This protocol describes a search through 10 crystals of space group P4/mmm for a volume per atom of 18.13 Å³, within 0.50 Å³. The candidates are calculated one by one with SIESTA at the RPBE level.

The following table gives the known mean atomic mass of the candidates.

| candidate | mean atomic mass (u) |
|---|---|
| GaInSe2 | 86 |
| Zr4Cu3Ir | 93 |
| TiMoN2 | 43 |
| WSi2 | 80 |
| AgAu | 152 |
| GaInTe2 | 110 |
| Nb4Cu3Ir | 94 |
| TaAl2Rh | 84 |
| Al2NiRu | 53 |
| Re2MoO9 | 51 |

To guide the choice, we rely on a trend seen in earlier results for crystals of space group P4/mmm: where the mean atomic mass is higher, the volume per atom is mostly larger as well.

1. We start with WSi2 and obtain a volume per atom of 16.36 Å³.
2. Since we are below the target, we move to a higher mean atomic mass. Zr4Cu3Ir, at 93 u, gives 17.96 Å³.

This crystal is therefore the one we were looking for, and the search ends after two runs.